Biaxial strain in the (0001) plane and the density of Co2NiSi6 (P-3m1)

The biaxial strain in the (0001) plane is sought at which the density of Co2NiSi6 (P-3m1) comes to 5.05 g/cm³, within 0.01 g/cm³. The density is calculated with PBEsol in VASP 6.6.1. Runs can be made only at -1.5, -1, -0.5 and 0 %.

Run 1 (-1 %): 5.13 g/cm³. It is known that stretching a crystal usually lowers its density. With the value too high, the search moves to -0.5 %, which gives 5.09 g/cm³. By a straight line through the last two points, the target lies at about 0.00 %. Next run at 0 %, the nearest possible setting, gives 5.05 g/cm³. The result lies within the tolerance around the target 5.05 g/cm³. The search stops after three runs.